At what biaxial strain in the (100) plane does the density of IrO2 (rutile) come to 11.96 g/cm³, within 0.01 g/cm³? Calculations with PBEsol in the unnamed plane-wave code will settle this. It is worth stating the constraint explicitly: the only settings available for runs are -2.25, -1.5, -0.75 and 0 %.

Starting at -1.5 %, we find 11.91 g/cm³.

The value so far is too low. Since stretching a crystal usually lowers its density, the next setting should lie on the side this indicates, and so we take -2.25 %, which gives 11.96 g/cm³.

That lies within the tolerance of the target, so the search ends here.